Biaxial strain in the (110) plane as a control parameter for the mean nearest-neighbour distance of KLaSn2O6 (P4/mmm)

This protocol describes a search for the biaxial strain in the (110) plane at which the mean nearest-neighbour distance of KLaSn2O6 (P4/mmm) equals 2.210 Å within 0.001 Å. All runs use PET-OMat-S+D3(BJ) in UPET 0.3.1. Keep in mind that calculations are possible at 0, +0.5, +1 and +1.5 % and at no other settings.

The first run, at 0 %, gives 2.197 Å.

Known from physics: stretching a crystal usually moves its atoms apart. With the current value too low, the search moves to +0.5 % and obtains 2.201 Å.

The last two runs, joined by a straight line, point to roughly +1.62 %. At +1.5 %, the nearest setting available, the result is 2.210 Å.

That is close enough to the target, and no further run is needed.